The elastic constant C44 of crystals of space group I-4m2 and the choice of a crystal

Here the search runs over 10 crystals of space group I-4m2. The aim is an elastic constant C44 of 22.2 GPa, within 1.0 GPa, and each candidate is calculated separately with LDA in CP2K.

The table below lists the volume per atom of each candidate, as known from earlier calculations.

```
candidate   volume per atom (Å³)
ZrGeO4                     12.10
GaIn2Sb2P                  28.68
Al5As2P3                   20.90
Si5Sn                      21.49
Si2SnC3                    11.63
GaIn2Bi2P                  30.38
AlGa2Sb3                   27.99
GaIn2As2P                  24.87
GaIn2AsP2                  23.92
In2CuBiSe2                 27.57
```

In earlier results for crystals of space group I-4m2, the crystals whose volume per atom is larger mostly have an elastic constant C44 that is lower. This trend guides the choice.

1. For GaIn2AsP2, the first candidate, the calculation gives an elastic constant C44 of 46.0 GPa.
2. Since the value is too high, the next candidate is In2CuBiSe2, with a larger volume per atom of 27.57 Å³. Its result is 21.6 GPa.

This crystal satisfies the search, which ends here after two runs.